Objective: a lattice parameter a of 3.810 Å ± 0.002 Å for AlIn3AsP3 (Amm2), reached by adjusting the pressure. Method: PBE, run in VASP. The available settings are limited to 0, 1, 2 and 3 GPa, and no runs are possible in between.

Starting at 0 GPa, the result is 3.858 Å.
The result so far is too high, and pressure usually shortens the lattice parameters. On that basis the search continues with 2 GPa, which returns 3.826 Å.
The last two runs, joined by a straight line, point to roughly 3.0 GPa. Run at 3 GPa: 3.811 Å.
That meets the target of 3.810 Å within the set tolerance, so no further runs are needed.

For reference, the following table gives every run made so far, in chronological order.

```
pressure (GPa)	a (Å)
0	3.858
2	3.826
3	3.811
```